This part of the report searches for the biaxial strain in the (010) plane that gives Ti2SiGe (C2/m) a density of 5.33 g/cm³, within 0.01 g/cm³, based on calculations with PBE in CP2K 2026.2. Only the settings -3.6, -2.4, -1.2 and 0 % were available for the runs.

The search begins at -3.6 %, where the result is 5.46 g/cm³. Physics gives a clear hint here: stretching a crystal usually lowers its density. With the value too high, the next setting to try was -2.4 %, and it produced 5.40 g/cm³. According to a straight line through the last two points, the target lies at about -1.0 %. The nearest setting that can be used is -1.2 %, which gives 5.33 g/cm³. That is within the tolerance, so this run concluded the search.

Every run described in this section appears in the table below, ordered from first to last.

| strain (%) | density (g/cm³) |
|---|---|
| -3.6 | 5.46 |
| -2.4 | 5.40 |
| -1.2 | 5.33 |